Locating the biaxial strain in its plane at which PtSnS4 (single layer) attains a prescribed minimum direct gap

Calculations with PBEsol in CP2K 2026.2 are used to determine the biaxial strain in its plane at which PtSnS4 (single layer) attains a minimum direct gap of 1.699 eV, to within 0.004 eV. At our disposal are runs at the settings -1, 0, +1 and +2 % and at no others, and it is within this set that the answer has to be found.

The search opens with a run at -1 %, which gives 1.781 eV. The search began at an end of the available settings, where the result proved too high. With every remaining option on the opposite side, the natural next step was +1 %, and it produced 1.732 eV. On a linear estimate based on the last two runs the target lies at roughly +2.3 %. Of the settings available, +2 % comes closest, and there the result is 1.696 eV. This meets the target 1.699 eV within the tolerance, which concludes the search after three runs.